The bulk modulus of crystals that contain arsenic: a screening study

WC calculations in GPAW, done one candidate at a time, are used to find which of 12 crystals that contain arsenic has a bulk modulus within 4 GPa of 64 GPa. The mean nearest-neighbour distance of each candidate is known from earlier calculations and is listed in the table below.

```
candidate    structure  mean nearest-neighbour distance (Å)
Al3AsP2           P3m1                                 2.38
AlAs          wurtzite                                 2.46
AlB2AsP2         I-4m2                                 2.08
GaInAs2          P-4m2                                 2.52
OsAs2             Pnnm                                 2.44
Al4As3P           Amm2                                 2.42
InAs          wurtzite                                 2.63
AlGaB2As4        P-42m                                 2.21
InAs       zinc blende                                 2.63
Ga5As4P            I-4                                 2.42
RuAs2             Pnnm                                 2.44
Ga4As3P           Amm2                                 2.42
```

For crystals that contain arsenic, earlier results suggest that the bulk modulus is mostly lower where the mean nearest-neighbour distance is larger. We use this as a guide.

We start with RuAs2, which gives 167 GPa. The value is too high. InAs (wurtzite), whose mean nearest-neighbour distance is larger at 2.63 Å, comes next and gives 57 GPa. The value is too low. GaInAs2, whose mean nearest-neighbour distance is smaller at 2.52 Å, comes next and gives 63 GPa. With this result inside the tolerance, the search stops here, after three runs.